Runs with r2SCAN in VASP 6.6.1 are to find the strain along [100] under uniaxial stress at which the mean nearest-neighbour distance of TiVSi4 (P2/c) is 2.472 Å, within 0.001 Å. Runs are possible only at -2, -1, 0, +1 and +2 %.

Beginning at 0 %: 2.476 Å. Stretching a crystal usually moves its atoms apart. With the value too high, this points to -2 %, which gives 2.467 Å. By a linear estimate the target lies at about -0.9 %. Next run at -1 %, the nearest setting: 2.472 Å. The target of 2.472 Å is met within tolerance, so the search stops here.